# The strain along [001] under uniaxial stress that gives In4Ag3 (I4/mmm) a chosen uniaxial stress

At which strain along [001] under uniaxial stress does the uniaxial stress of In4Ag3 (I4/mmm) reach 0.43 GPa? A deviation of 0.04 GPa is allowed. The runs use PBEsol in VASP. The settings at which a calculation may be performed are restricted to -1.5, -0.75, +0.75 and +1.5 %.

Start at -0.75 %. The result is -0.21 GPa. So far the result was too low. It is known that more stretching needs more tensile stress. That pointed to +1.5 % as the next setting. The run gave 0.46 GPa. This is within the tolerance. The search ends here. Between the runs, the value 0.43 GPa is reached at roughly +1.399 %. This comes from interpolation.